# Tuning SrSe (rock salt) to a chosen ionisation energy by varying the thickness of a film with (110) faces

We want to find the thickness of a film with (110) faces that brings the ionisation energy of SrSe (rock salt) to 4.040 eV, give or take 0.020 eV, using PBEsol in GPAW 26.7.0. Runs can be done at 6.6, 11, 15.4 and 19.7 Å, but not at any setting in between or beyond.

At 15.4 Å, the first result is 4.120 eV. Since the result is too high and the direction is not yet known, we make a second run at 19.7 Å. The result is 4.144 eV. That moved away from the target, so we turn around and try 6.6 Å, which gives 3.776 eV. The runs at 6.6 Å and 15.4 Å fall on either side of the target. A run at 11 Å, in between, gives 4.038 eV. That meets the target of 4.040 eV. The search is complete after four runs.